# Selecting one of the crystals of three elements by its maximum zone-centre phonon frequency without LO shift

The question is which of 10 crystals of three elements has a maximum zone-centre phonon frequency without LO shift of 110 cm⁻¹, within 20 cm⁻¹. The maximum zone-centre phonon frequency without LO shift was calculated for one candidate at a time, with MACE-MPA-0 in MACE. Below, the candidates are listed with their mean atomic mass, known in advance.

| candidate | mean atomic mass (u) |
|---|---|
| NaCaSb (P4/nmm) | 61.6 |
| Pb2TeSe (P3m1) | 155.2 |
| ScCrO3 (R32) | 29.0 |
| KTlI2 (P4/mmm) | 124.3 |
| Sr5TeSe4 (I4/m) | 88.2 |
| Ti2Al3Rh (Pmm2) | 46.6 |
| SmHfSi (I4/mmm) | 119.0 |
| AlIn4N5 (R3m) | 55.6 |
| In3SbN2 (I-4m2) | 82.4 |
| CsLiTe2 (P6_3/mmc) | 98.8 |

Earlier results for crystals of three elements show that those with a higher mean atomic mass mostly have a lower maximum zone-centre phonon frequency without LO shift, and this is used to guide the choice of candidates.

1. For the first candidate, In3SbN2, the maximum zone-centre phonon frequency without LO shift comes out as 418 cm⁻¹.
2. The value is too high. Moving to a higher mean atomic mass, the next candidate was KTlI2, with 124.3 u, and it gave 110 cm⁻¹.

The result agrees with 110 cm⁻¹, which identifies this crystal as the one sought.